Finding the biaxial strain in the (001) plane that gives MoSiC2 (P-4m2) the wanted volume per atom

At which biaxial strain in the (001) plane does the volume per atom of MoSiC2 (P-4m2) reach 12.00 Å³, within 0.02 Å³? We answer this with PBE calculations in GPAW 26.7.0. Only 0, +1, +2 and +3 % are available as settings for the runs.

We begin with 0 %, which gives 11.87 Å³.

The current value is too low. Physics tells us that stretching a crystal usually gives it more volume. On that basis we pick +1 % next and get 11.99 Å³.

That is close enough to the target of 12.00 Å³, and the search ends.